This entry searches for the strain along [010] under uniaxial stress at which the minimum direct gap of Al3InN4 (Cm) is 3.434 eV, allowing 0.006 eV. HSE06@PBE calculations in GPAW 26.7.0 supply the values. Before these calculations, all structures were relaxed with r2SCAN. The calculations can be set up at -1.5, -0.75, 0, +0.75 and +1.5 %, and at no other settings.

The first run, at 0 %, gives 3.495 eV. The value is too high, but one point does not show the direction. I try -1.5 % next, which gives 3.433 eV.

This lies within the tolerance of the target, so the search ends here. Between the runs, an interpolation puts the exact value of 3.434 eV at about -1.476 %.